Finding the right minimum direct gap among crystals of three elements

We looked among 10 crystals of three elements for one whose minimum direct gap came to 0.556 eV, within 0.100 eV, calculating one candidate after another with HSE06 in VASP 6.6.1. The volume per atom of the candidates had been calculated before, and the values appear in the table below.

```
candidate         volume per atom (Å³)
Ca6GeO8 (Fm-3m)                  13.92
Al2TeSe2 (P1)                    27.81
Ca2ZrO4 (I4/mmm)                 14.37
ZnSiAs2 (I-42d)                  21.59
Ca2MgO3 (P-3m1)                  12.33
SiSn6O8 (F-43m)                  18.61
CaZrO3 (I4/mcm)                  13.15
Al3InN4 (Pmm2)                   11.49
BaNiO2 (Cmcm)                    15.74
Sr3SiO (Imma)                    25.60
```

For crystals of three elements, earlier results suggested that a larger volume per atom usually meant a smaller minimum direct gap, so the search followed that lead.

BaNiO2 was calculated first. Its minimum direct gap came to 2.922 eV. The value was too high, pointing to a larger volume per atom. The next candidate, Sr3SiO with 25.60 Å³, gave 0.616 eV. The match was close enough to 0.556 eV, and the search among the crystals ended with this one.